# Which of the crystals of the CsCl type meets a target shear modulus

One at a time, 9 crystals of the CsCl type are calculated with MACE-MPA-0 in MACE 0.3.16 until one reaches a shear modulus of 107.7 GPa, within 4.0 GPa. From earlier calculations, the candidates have the following mean nearest-neighbour distances:

| candidate | mean nearest-neighbour distance (Å) |
|---|---|
| InNi | 2.7264 |
| ScAg | 2.9835 |
| ScCu | 2.8243 |
| FeMo | 2.5933 |
| TiNi | 2.6124 |
| CaY | 3.6167 |
| LiZr | 2.9018 |
| RuSi | 2.5400 |
| LiPt | 2.5557 |

The choice draws on earlier results for crystals of the CsCl type: there, a larger mean nearest-neighbour distance usually comes with a lower shear modulus. First calculated is TiNi: 21.3 GPa. Too low, so the search moves to a smaller mean nearest-neighbour distance and takes RuSi (2.5400 Å), which yields 119.2 GPa. The last two results, joined by a straight line, place the target at a mean nearest-neighbour distance of about 2.5485 Å. LiPt, at 2.5557 Å, is nearest and gives 48.6 GPa. After three runs, the search stops without a result. The results and the search rule place the wanted mean nearest-neighbour distance between 2.5400 Å and 2.5557 Å. None of the untried candidates lies in this interval. The nearest value came from RuSi: 119.2 GPa.